Search among crystals that contain lithium for a given volume per atom

This search goes through 12 crystals that contain lithium, one at a time, until one shows a volume per atom of 9.83 Å³ within 0.70 Å³. Method: PET-MAD-S 1.6 in UPET.

For guidance, the known mean atomic mass of all candidates:

```
candidate          structure  mean atomic mass (u)
LiY2Zn8In               Pmmm                 68.55
LiTaNbAgO6                R3                 48.47
LiBeSb                P6_3mc                 45.90
Li3AuI4               I4/mmm                 90.67
LiIn2CuTe4               I-4                101.32
Li8GeO6               P6_3cm                 14.94
Li3N                  P6/mmm                  8.71
LiGaPd2              Heusler                 72.38
LiTaO3      cubic perovskite                 47.18
Li8TiO6               P6_3cm                 13.29
Li2InAg                F-43m                 59.14
LiIn3             Cu3Au type                 87.85
```

The choice follows earlier results for crystals that contain lithium: those with a higher mean atomic mass mostly have a larger volume per atom as well.

A first calculation for LiY2Zn8In gives 17.96 Å³. That is too high, so the next candidate should have a lower mean atomic mass: LiBeSb, with 45.90 u, which gives 16.85 Å³. Since the value is too high, Li8GeO6 is tried next for its lower mean atomic mass of 14.94 u. It gives 9.21 Å³. Found after three runs: this crystal is within the tolerance of the target value.